# Share of As replaced by P required for a target density in LaPd2As2 (I4/mmm)

The aim was a density of 8.18 g/cm³ for LaPd2As2 (I4/mmm), with a tolerance of 0.04 g/cm³, reached by varying the share of As replaced by P. All runs were done in Quantum ESPRESSO 7.5 at the LDA level. Runs were available for 0, 25, 50, 75 and 100 %, and only for these.

A first run was made at 50 %. It gave 8.56 g/cm³. A second run was made at 25 %, because the value was too high and one run did not show the direction. This run gave 8.74 g/cm³. Going the other way, the next run at 100 % gave 8.19 g/cm³. This was within the tolerance, and the search ended after three runs.